**Screening of crystals that contain aluminium by Young's modulus**

To identify which of 13 crystals that contain aluminium had a Young's modulus of 294.36 GPa within 10.00 GPa, the candidates were calculated individually with PBE in CP2K. For each candidate, the formation energy obtained in earlier calculations is listed in the table that follows.

| candidate | structure | formation energy (eV/atom) |
|---|---|---|
| YAlN2 | P4/mmm | -1.07 |
| AlInSbP | Pmm2 | -0.23 |
| AlN | zinc blende | -1.44 |
| Al2InAs2N | I-4m2 | -0.31 |
| Al4BiP3 | Amm2 | -0.38 |
| Al2GaInSb4 | I-42m | -0.17 |
| Al2O3 | R-3 | -2.93 |
| Al2AsP | P-4m2 | -0.55 |
| Al2SbP | P-4m2 | -0.36 |
| Al2Ru | I4/mmm | -0.67 |
| Al2CoRu | Heusler | -0.62 |
| AlGaAu | half-Heusler | -0.35 |
| Al3AsP2 | P3m1 | -0.60 |

For crystals that contain aluminium, previous results indicated that the formation energy and the Young's modulus mostly moved in opposite directions, those with a higher formation energy having a lower Young's modulus. This informed the selection.

For AlGaAu, the first candidate, the calculated Young's modulus was 74.82 GPa. To raise the result, a candidate with a lower formation energy was selected, namely AlN (-1.44 eV/atom). It gave 299.86 GPa. The crystal was therefore the one sought, and the search concluded.